The task is to find, among 12 crystals of space group Pm, a crystal whose band gap lies within 0.20 eV of 5.48 eV. Candidates are calculated one after the other with HSE06 in the unnamed plane-wave code. The crystal structures had been relaxed with PBEsol before these calculations. The following table lists the candidates and their mean atomic masses, which are already known.

```
candidate      mean atomic mass (u)
Si5GeN8                          23
Ba2VBiO6                         63
Nb2VWO8                          46
Si3Ge3N8                         30
Ba2VSbO6                         54
Si2Ge3SnN8                       36
Al5Ga3N8                         29
BiSbAs2O8                        51
AlGa2BAs2N2                      44
Zn3CdO4                          47
Sn2Pb6TeSe5S2                   129
Hf3Nb2Cr3N8                      62
```

Since earlier results for crystals of space group Pm show that those with a higher mean atomic mass mostly have a smaller band gap, the mean atomic mass of each candidate offered a guide to where its band gap would lie.

Starting with Hf3Nb2Cr3N8, the calculation gives 0.00 eV. The result is too low. Turning to a lower mean atomic mass, the next candidate is Si5GeN8 (23 u), which gives 5.59 eV. The crystal therefore meets the condition, and no further candidates need to be checked.